A target band gap among crystals that contain hydrogen

We have 12 crystals that contain hydrogen. We want one with a band gap of 3.4 eV, give or take 0.2 eV. Each candidate is calculated in turn with PBE+D3(BJ) in VASP. Earlier calculations give the volume per atom of each candidate. The table lists these values.

| candidate | structure | volume per atom (Å³) |
|---|---|---|
| KBH8O7 | P-1 | 9.42 |
| AgBiH4O4 | P2/m | 11.20 |
| AgPH2O2 | C2/m | 13.22 |
| Ba2CdSnH8 | P4mm | 14.53 |
| AsHSe3 | R-3 | 17.80 |
| ZrP2H2O6 | P-3m1 | 12.69 |
| MgZnH4O4 | P2/m | 8.01 |
| H2O | C222_1 | 8.49 |
| CaPbH4 | P-6m2 | 11.39 |
| LiHO | Cmcm | 7.35 |
| H2O | Cmc2_1 | 9.59 |
| TaNbH2S6 | R3 | 16.06 |

The trend holds within crystals that contain hydrogen. Earlier results link a larger volume per atom to a smaller band gap in most cases. So the volume per atom guides the choice.

We start with CaPbH4. The result is 0.0 eV. The result is too low. LiHO has a smaller volume per atom, namely 7.35 Å³. It comes out at 3.8 eV. Drawing a straight line through the last two results gives about 7.78 Å³ for the volume per atom. Of those left, MgZnH4O4 (8.01 Å³) is nearest: 3.1 eV. The search ends here without a match. From the results so far and the rule that guided the search, the wanted crystal should have a volume per atom between 7.35 Å³ and 8.01 Å³. None of the untried candidates has a volume per atom in that range. The closest result was that of MgZnH4O4, at 3.1 eV.